**SrZrO3 (Imma): volume per atom against biaxial strain in the (001) plane**

SrZrO3 (Imma): which biaxial strain in the (001) plane gives a volume per atom of 13.71 Å³, to within 0.03 Å³? Calculations with PET-OMat-S+D3(BJ) in UPET should answer this. We are restricted to -2.4, -1.6, -0.8 and 0 %. Any other setting cannot be run.

Began at −0.8 % and got 13.78 Å³.

The result is too high, and stretching a crystal usually gives it more volume. Moved to −1.6 % accordingly, which gives 13.63 Å³. Neither −1.6 % nor −0.8 % is within tolerance, though the target (13.71 Å³) lies between their results and the two are neighbouring settings. The closer of the two is −0.8 %, with 13.78 Å³. By straight-line interpolation the target would be reached near −1.17 %.